Tuning the density of CoNi2PtSi4 (Pm) by biaxial strain in the (001) plane

The task is to find the biaxial strain in the (001) plane at which CoNi2PtSi4 (Pm) has a density of 7.7 g/cm³, to within 0.1 g/cm³. The calculations use r2SCAN in VASP 6.6.1. Only the settings -1.2, 0, +1.2 and +2.4 % are available for runs.

Starting at 0 % gives 8.0 g/cm³. So far the result is too high. We know that stretching a crystal usually lowers its density. This points to +2.4 % as the next setting, which gives 7.7 g/cm³. The result lies within the tolerance, and the target of 7.7 g/cm³ is met after two runs.